At which strain along [110] under uniaxial stress does the density of ZnSe (zinc blende) reach 5.338 g/cm³, within 0.005 g/cm³? We answer this with PBEsol calculations in VASP. Our calculations admit no settings other than -2.4, -1.2, 0, +1.2 and +2.4 %.

At 0 %, the starting point, the calculation yields 5.350 g/cm³. So far the value is too high. Given that stretching a crystal usually lowers its density, the search turns to +2.4 %, where the calculation yields 5.301 g/cm³. Since the target falls between the values at 0 % and +2.4 %, the next run goes to +1.2 %, which lies between them. We obtain 5.324 g/cm³. Between the neighbouring settings 0 % and +1.2 % the result passes the target of 5.338 g/cm³, but neither of them lands within the tolerance. The nearest result belongs to 0 % and equals 5.350 g/cm³. A straight line through both results meets the target at roughly +0.6 %.